The in-plane stress of ZnSe (zinc blende) should come to -0.62 GPa, within 0.07 GPa. Calculations in SIESTA 5.4.2 with PBE show at which biaxial strain in the (001) plane this happens. Runs are possible only at -1, -0.5, +0.5 and +1 %.

At -0.5 %, the first result is -0.28 GPa. The value so far is too high. Since more stretching needs more tensile stress, the next run uses -1 %. It gives -0.59 GPa. The value falls within the tolerance. No further run is needed.